# Search among crystals of space group P2_1/m that contain nickel for a target transverse speed of sound

The aim is to find, among 13 crystals of space group P2_1/m that contain nickel, one with a transverse speed of sound of 3.23 km/s, within 0.04 km/s. Candidates are calculated one by one with PET-OMat-S in UPET.

For all candidates, the mean atomic mass is known beforehand:

| candidate | mean atomic mass (u) |
|---|---|
| Ni4SiGe3 | 60 |
| CoNiPd2Pt2 | 120 |
| TaVNi6 | 73 |
| NiPdSiGe | 66 |
| NbNi6Mo | 68 |
| Co3NiSi2 | 49 |
| Ni2SiGe | 55 |
| Ni3PdSi4 | 49 |
| Ti4CoNiCu2 | 55 |
| NiIrGe2 | 99 |
| AlCo2Ni | 51 |
| Ti2Ni2PtSi | 73 |
| CoNi2IrSi4 | 60 |

The choice follows a trend seen in earlier results for crystals of space group P2_1/m that contain nickel: where the mean atomic mass is higher, the transverse speed of sound is mostly lower.

1. First calculated: NiIrGe2, at 2.41 km/s.
2. To bring the value up, Ni2SiGe is taken next, with a lower mean atomic mass of 55 u. It gives 2.81 km/s.
3. Too low. The next choice is Co3NiSi2, whose mean atomic mass is lower at 49 u. It yields 3.62 km/s.
4. Linear estimate: mean atomic mass about 52 u. Nearest remaining candidate: AlCo2Ni, at 51 u. Result: 3.25 km/s.

This is the crystal sought, and the search ends.